## Adjusting the mean nearest-neighbour distance of Ba2ZrSnO6 (Fm-3m) by varying the pressure

For Ba2ZrSnO6 (Fm-3m), the pressure is to be found at which the mean nearest-neighbour distance comes to 2.2326 Å ± 0.0010 Å. Each setting is calculated with rigid-ion Morse in LAMMPS. The possible settings for a run are limited to 0, 1.5, 3 and 4.5 GPa, so the answer has to be found among these values.

At 0 GPa, the starting point, the calculation gives 2.2399 Å.

The value so far is too high. Since pressure usually brings the atoms closer together, the next run moves to 3 GPa, which gives 2.2261 Å.

From the last two results a linear estimate of 1.6 GPa follows. The nearest available setting to this is 1.5 GPa, which gives 2.2328 Å.

That is within the tolerance, and no further run is needed.

The table below lists all runs described above, in the order in which they were carried out.

| pressure (GPa) | mean nearest-neighbour distance (Å) |
|---|---|
| 0 | 2.2399 |
| 3 | 2.2261 |
| 1.5 | 2.2328 |